The question addressed here is what biaxial strain in the (0001) plane gives NiSe2 (CdI2 type) an in-plane stress of −4.642 GPa, within 0.500 GPa. It is answered by a sequence of r2SCAN+D3(BJ) calculations in the unnamed plane-wave code. Calculations are available only at the following settings: -2.4, -1.2, +1.2 and +2.4 %.

The first run, at +2.4 %, gives 4.378 GPa. So far the result is too high. It is known that more stretching needs more tensile stress. The search therefore moves to +1.2 %, which yields 2.280 GPa. A straight line through the last two runs reaches the target at about −2.8 %. The nearest available setting is −2.4 %, which gives −4.843 GPa. This value meets the target of −4.642 GPa within the tolerance, which concludes the search.

The table that follows gathers all of the runs described above, in their original order.

| strain (%) | in-plane stress (GPa) |
|---|---|
| 2.4 | 4.378 |
| 1.2 | 2.280 |
| −2.4 | −4.843 |